Using PBEsol in VASP 6.6.1, we search for the pressure at which the band gap of KCl (rock salt) equals 5.616 eV, give or take 0.040 eV. Since calculations could be done at 0, 2, 4 and 8 GPa only, the question must be answered among these values.

The first run, at 0 GPa, gives 5.092 eV. Starting from the end of the range gave a value that was too low. That leaves settings on one side only. With 4 GPa the result is 5.622 eV. We have thus reached 5.616 eV within the tolerance, and the search finishes here.